In this example we wanted to know at which thickness of a film with (010) faces the density of states near the Fermi level of Ti3AlCu2 (Pmmn) reached 0.815 states/eV per atom, within 0.020 states/eV per atom. We answered this with LDA calculations in VASP. We restricted ourselves to 4.2, 8.3, 12.5 and 16.7 Å, because no calculations could be carried out at any other setting.

At 4.2 Å, the first calculation gave 1.210 states/eV per atom.

We had started at one end of the range, and the result there was already too high. Because no setting lay further out on that side, the search could only continue in the other direction. The next run used 12.5 Å and returned 0.873 states/eV per atom.

Still short of the target, we kept going in the same direction to 16.7 Å. The result was 0.819 states/eV per atom.

The value lay within the tolerance, and the search was complete after three runs.